What we want is the biaxial strain in the (010) plane at which TaNb5P6 (Imm2) has a mean nearest-neighbour distance of 2.5493 Å, give or take 0.0020 Å. To find it, we run PBE calculations in GPAW. Before guessing, remember that the setting can only be -2.4, -1.2, 0, +1.2 and +2.4 %, because those are the runs we are able to do.

The first run, at 0 %, gives 2.5386 Å. With the value too low, and given that stretching a crystal usually moves its atoms apart, the next setting to try is +2.4 %. It gives 2.5598 Å. Put a straight line through the last two results and it crosses the target around +1.2 %. The closest setting on offer is +1.2 %, which gives 2.5502 Å. So we are within the tolerance of the target and can stop here.